Which share of Te replaced by S brings BiSb3Te4Se2 (single layer) to the set lattice parameter a

Goal: find the share of Te replaced by S at which the lattice parameter a of BiSb3Te4Se2 (single layer) reaches 3.93 Å, within 0.01 Å. Calculations with PET-OMAD-S in UPET answer this. We can run at 0, 25, 50, 75 and 100 %, nothing in between.

At 50 % the result is 4.08 Å.

Too high. With one point the direction is unknown, so the next run is at 100 %, giving 3.93 Å.

The search ends with this run, as the result lies within the tolerance.